The question is at which pressure the band gap of TaSbO5 (Cmcm) reaches 1.144 eV, within 0.060 eV. Calculations with PBE in Quantum ESPRESSO 7.5 answer it. Only the settings 0, 1.5, 3, 4.5 and 6 GPa are available for runs.

The first run, at 6 GPa, gives 2.095 eV. The first setting tried was the outermost one available. The value it produced was too high. Only one direction is left open. The next run uses 3 GPa and returns 1.415 eV. A straight line through the two latest points reaches the target at roughly 1.8 GPa. The setting 1.5 GPa comes closest. The run there gives 1.105 eV. This is close enough to the target. No further runs are needed.

Table of runs, in order of calculation:

| pressure (GPa) | band gap (eV) |
|---|---|
| 6 | 2.095 |
| 3 | 1.415 |
| 1.5 | 1.105 |